This memo reports a search for the pressure at which V12AlSn3 (Pmmm) has a lattice parameter a of 4.88 Å, to within 0.01 Å. All runs use PBE in SIESTA. Only the following settings can be checked: 0, 5, 10 and 20 GPa.

The first run, at 0 GPa, gives 4.93 Å.

So far the value is too high, and pressure usually shortens the lattice parameters. On that basis 5 GPa is next. Outcome: 4.89 Å. That is within tolerance of the target, so the search stops here.